Which of these 14 magnesium-doped crystals has a maximum gap near the Fermi level of 3.33 eV, within 0.10 eV? We calculate the maximum gap near the Fermi level with PBE in Quantum ESPRESSO 7.5, one candidate at a time.

From earlier calculations we already know the distance to the site's neighbours of every candidate. These values are collected in the following table.

```
candidate   crystal structure                      defect  mean distance to neighbours (Å)
ZnCd2S3                  P3m1  Mg-doped, cell of 24 atoms                           2.4578
InAgS2                  I-42d  Mg-doped, cell of 32 atoms                           2.5075
LiAlO2               P4_12_12  Mg-doped, cell of 32 atoms                           2.0268
NaLiAl2O4                  Pc  Mg-doped, cell of 32 atoms                           2.0727
GaIn2P3                  P3m1  Mg-doped, cell of 24 atoms                           2.5120
Ga2InN3                P6_3mc  Mg-doped, cell of 36 atoms                           2.1116
Li2ZrMoO6                  R3  Mg-doped, cell of 40 atoms                           2.0260
Zn2Al3GaO8               R-3m  Mg-doped, cell of 28 atoms                           1.9735
GaAlP2                  P-4m2  Mg-doped, cell of 24 atoms                           2.5108
Y2O3                     Ia-3  Mg-doped, cell of 40 atoms                           2.2355
NaLiNb2O6                  R3  Mg-doped, cell of 40 atoms                           2.1715
Na2LiF3                 P-3m1  Mg-doped, cell of 24 atoms                           2.0795
AlAgO2                   R-3m  Mg-doped, cell of 28 atoms                           2.0685
ScAlGa2O6                  R3  Mg-doped, cell of 40 atoms                           2.1113
```

We can use what is known about magnesium-doped crystals. In earlier results, those with a larger distance to the site's neighbours mostly had a smaller maximum gap near the Fermi level, and we choose the next candidate accordingly.

For Mg-doped AlAgO2, our first candidate, the calculation gives 1.57 eV.

To bring the result up, we pick a crystal with a smaller distance to the site's neighbours, namely Mg-doped Zn2Al3GaO8 at 1.9735 Å. The calculation gives 3.60 eV.

Drawing a straight line through the two latest results, we expect the target at a distance to the site's neighbours of about 1.9861 Å. We take Mg-doped Li2ZrMoO6, at 2.0260 Å, and obtain 2.57 eV.

After three runs, the search ends without a match. The results so far, together with the rule that guided the search, place the wanted crystal at a distance to the site's neighbours between 1.9735 Å and 2.0260 Å, but none of the untried candidates falls in that range. The closest result was that of Mg-doped Zn2Al3GaO8, at 3.60 eV.